In this example, runs with r2SCAN in the unnamed code are made at different settings of pressure until the volume per atom of TiO2 (anatase) lies within 0.03 Å³ of 10.97 Å³. Only the settings -2, -1, 0, 0.3, 0.7, 1.5, 3, 5, 7.5 and 10 GPa can be computed.

We begin at 0 GPa, which yields 11.40 Å³. The current value is too high, and pressure lowers the volume per atom. Accordingly, 0.3 GPa is chosen next. It gives 11.38 Å³. From a linear estimate based on the last two runs, the target should be reached at roughly 6.45 GPa. The nearest available setting is 7.5 GPa, so the next run is made there. It gives 10.98 Å³. This meets the target of 10.97 Å³ within the tolerance. The search is complete.